## Matching the uniaxial stress of Cd6HgTe7 (R3m) to a target by changing the strain along [0001] under uniaxial stress

Calculations with RPBE in SIESTA are used to find at which strain along [0001] under uniaxial stress the uniaxial stress of Cd6HgTe7 (R3m) comes to 1.200 GPa, within 0.100 GPa. The choice of setting is limited to -3, -1.5, +1.5 and +3 %.

First run: -3 %, giving -1.215 GPa.

The value so far is too low. Since more stretching needs more tensile stress, the next setting is -1.5 %. It gives -0.636 GPa.

Drawing a straight line through the last two results gives about +3.3 %. At +3 %, the nearest setting, the result is 1.251 GPa.

This value is within the tolerance of the target. The search took three runs in total.